I ask at which thickness of a film with (110) faces the band gap of Sc2AlN3 (I4/mmm) reaches 1.95 eV, within 0.02 eV, and answer it with r2SCANh calculations in the unnamed plane-wave code. Before these calculations I relaxed the crystal structures with a different method, PBE. Calculations can be done at 4.4, 6.6, 8.8 and 11 Å and at no other settings.

The first run, at 11 Å, gives 1.80 eV. The first run used a setting at one end of the available range, and its result was too low. Only the settings on one side of it are left, so I run 8.8 Å next. It gives 1.85 eV.

The last step went the right way but not far enough, so I go on to 6.6 Å. It gives 1.96 eV. This meets the target of 1.95 eV within the tolerance, so no further run is needed.